The task is to find, among 8 crystals that contain hafnium, a crystal whose effective hole mass is 0.74 mₑ, with a tolerance of 0.04 mₑ. Each candidate is calculated in turn using GFN1-xTB in tblite. The following table shows the band gap of the candidates, as found in earlier calculations.

| candidate | structure | band gap (eV) |
|---|---|---|
| Zr3HfSe7S | C2 | 0.541 |
| Zr3HfSe2S6 | C2 | 0.738 |
| HfSi7C8 | P3m1 | 1.099 |
| HfSi5N8 | R-3m | 1.508 |
| HfSi4GeN8 | R3m | 1.843 |
| HfSi4CN8 | Pm | 1.503 |
| HfSi2N4 | Imma | 0.808 |
| Zr3HfS8 | P1 | 0.804 |

For crystals that contain hafnium, previous results indicate that the effective hole mass is mostly larger where the band gap is larger. The search makes use of this when choosing the next crystal. We start with Zr3HfSe7S. Its effective hole mass is 0.54 mₑ. Since the value falls short of the target, the next candidate should have a larger band gap. This is Zr3HfS8, at 0.804 eV, which yields 0.71 mₑ. Since this agrees with 0.74 mₑ, the crystal sought has been found, after two runs.